At which pressure does the volume per atom of MgCO3 (R-3c) come to 9.056 Å³, within 0.030 Å³? I used PBEsol calculations in VASP 6.6.1 to find out. The answer has to come from runs at 0, 3, 6 and 9 GPa, as I cannot run at any other setting.

The first run, at 0 GPa, gives 9.284 Å³. So far the value is too high. Since pressure lowers the volume per atom, I moved to 6 GPa, which gives 8.841 Å³.

Drawing a straight line through the last two points puts the target at about 3.1 GPa. At 3 GPa, the closest available setting, the result is 9.048 Å³. That result lies close enough to the target of 9.056 Å³, and the search stops after three runs.